Selecting from crystals of space group R3 that contain oxygen by band gap

This section searches 12 crystals of space group R3 that contain oxygen for one with a band gap of 2.1 eV, within 0.1 eV, calculating one candidate at a time with PBE+D3(BJ) in VASP. Already available for all candidates is the mean atomic mass, listed here.

| candidate | mean atomic mass (u) |
|---|---|
| MgSO | 24.12 |
| ZnPO3 | 28.87 |
| MgSeO | 39.76 |
| GaIn3O6 | 51.02 |
| CdPO3 | 38.28 |
| MgCdGeSnO6 | 42.40 |
| SnSb2O6 | 50.91 |
| PbSb2O6 | 60.75 |
| AlGa3O6 | 33.21 |
| Cd2GeSnO6 | 51.22 |
| MgTeO | 55.97 |
| ZnCdP2O6 | 33.57 |

Among crystals of space group R3 that contain oxygen, a higher mean atomic mass has mostly gone with a smaller band gap in earlier results, and the search uses this as a guide.

The first candidate is ZnCdP2O6, with a band gap of 1.5 eV. Since the result is too low, the next candidate has a lower mean atomic mass. MgSO, with 24.12 u, gives 2.1 eV. That is close enough to 2.1 eV, so the search stops after two runs.